**Search for a target minimum direct gap among crystals of three elements**

The aim is a crystal among 11 crystals of three elements whose minimum direct gap is 1.505 eV, within 0.090 eV. The minimum direct gap is obtained with rev-vdW-DF2 in VASP 6.6.1 for one candidate after another.

Earlier calculations give the volume per atom for every candidate, as listed below.

```
candidate  structure  volume per atom (Å³)
Y2Ge2O5        P-3m1                  14.7
MgSn5O6         P4mm                  17.9
Ag2TeO3         Pma2                  14.9
TaAlO4         P-4m2                   9.9
MoBr2O2           Cc                  22.5
Pb8SeS7         Fmm2                  26.3
PbBi2Se4        R-3m                  29.1
ZrGeO4         P-4m2                  10.8
WBr2O2          Pmma                  25.0
BiClO         P4/nmm                  18.8
WSeS              Cm                  19.3
```

The choice among crystals of three elements is guided by earlier results. Within crystals of three elements, a larger volume per atom mostly comes with a smaller minimum direct gap.

First, BiClO is calculated: 2.914 eV.

Too high, so the search moves to a larger volume per atom. PbBi2Se4, with 29.1 Å³, gives 0.299 eV.

Linear estimation places the target at a volume per atom near 24.3 Å³. Among the candidates left, WBr2O2 lies nearest, at 25.0 Å³, and its result is 0.737 eV.

Since the value is below the target, WSeS is chosen for its smaller volume per atom of 19.3 Å³. Its result is 1.439 eV.

This crystal satisfies the target, and no further candidates are needed.